At which biaxial strain in the (001) plane does the volume per atom of SiO2 (C222_1) reach 15.84 Å³, within 0.06 Å³? This was determined by PBE calculations in the unnamed plane-wave code. The available settings are limited to -2, -1, 0, +1 and +2 %.

A first calculation at -1 % gives a value of 15.38 Å³. So far the value is too low. It is known that stretching a crystal usually gives it more volume. The search therefore continues with +1 %, and the result is 16.01 Å³. A linear estimate from the last two results places the target near +0.5 %, so the next run is made at 0 %, yielding 15.70 Å³. Neither 0 % nor +1 %, the two neighbouring settings whose results enclose 15.84 Å³, comes within the tolerance. The nearer result belongs to 0 % and amounts to 15.70 Å³. A linear estimate between the two points gives about +0.5 % for the target.

For reference, the runs are summarised below in the order of their execution.

```
strain (%),volume per atom (Å³)
-1,15.38
1,16.01
0,15.70
```